For Al2Mo (P4/mmm), we look for the biaxial strain in the (001) plane at which the mean nearest-neighbour distance comes to 2.700 Å within 0.002 Å. All runs use PBE and are done in SIESTA 5.4.2. Runs can be done at -1.5, -0.75, 0, +0.75 and +1.5 %, but not at any setting in between or beyond.

At 0 %, the first result is 2.676 Å. Physics helps here: stretching a crystal usually moves its atoms apart. As the current value is too low, we move to +1.5 %. The result is 2.700 Å. That falls close enough to 2.700 Å, and the search is done.